The question is which of 12 crystals that contain indium has a minimum direct gap of 0.88 eV, within 0.07 eV. We calculate the minimum direct gap one candidate at a time with PBEsol in VASP.

We already have the volume per atom of every candidate from earlier calculations. The table sums it up.

```
candidate	volume per atom (Å³)
YGa2InN4 (R3m)	11.45
Al2In3BN6 (P31m)	11.96
Sc8AlInN10 (P4/m)	11.10
Al2GaIn2As5 (Imm2)	24.83
YInO3 (R3c)	13.51
Ga3InO6 (R-3)	10.46
Zn2InAgTe4 (I-42m)	30.40
YGaIn2O6 (R3)	12.25
Ga7InP8 (P3m1)	20.70
Ga2InN3 (P6_3mc)	12.70
AlIn2SbP2 (P3m1)	26.39
ScIn2B3N6 (P31m)	10.02
```

Earlier results for crystals that contain indium show that a larger volume per atom mostly goes with a smaller minimum direct gap. We use that to guide the choice. First up is Zn2InAgTe4, with a minimum direct gap of 0.55 eV. That is too low, so we move to a crystal with a smaller volume per atom: AlIn2SbP2, at 26.39 Å³. It gives 0.16 eV. The result for AlIn2SbP2 moved away from the target, against the rule of thumb, so volume per atom is clearly not the whole story. We carry on. We fell short, so the next pick has a smaller volume per atom. That is Ga7InP8, with 20.70 Å³, giving 0.84 eV. This is the crystal we were looking for, so the search stops after three runs.